Which of 12 crystals that contain scandium has an elastic constant C44 of 6.36 GPa, within 0.70 GPa? To answer this, the elastic constant C44 is calculated for one candidate at a time with rVV10 in the unnamed code. Earlier calculations provide the formation energy of every candidate, as listed in the following table.

| candidate | formation energy (eV/atom) |
|---|---|
| ScSiTe3 (P-31m) | -0.6426 |
| Sc4GeTe7 (P-3m1) | -0.9627 |
| ScGe2SbTe5 (P3m1) | -0.4023 |
| ScGeSnSbTe5 (P3m1) | -0.4399 |
| ScSiS3 (P-31m) | -1.3460 |
| Sc3GeSbSe7 (P3m1) | -1.1044 |
| ScSn2SbSe5 (P3m1) | -0.7189 |
| Sc2Ge2Se3S2 (P-3m1) | -1.0992 |
| Sc2SnTe4 (R-3m) | -0.8790 |
| ScSiSe3 (P-31m) | -1.0188 |
| ScSiSe3 (R-3) | -1.0211 |
| ScSbTe2Se (R3m) | -0.6762 |

The choice is guided by earlier results for crystals that contain scandium: within that group, those with a higher formation energy mostly show a higher elastic constant C44.

Beginning with Sc2Ge2Se3S2, the result is 15.94 GPa. Since the result exceeds the target, ScSiS3 is chosen next for its lower formation energy of -1.3460 eV/atom. Its value is 6.70 GPa. The search therefore ends here, after two runs, with this crystal as the answer.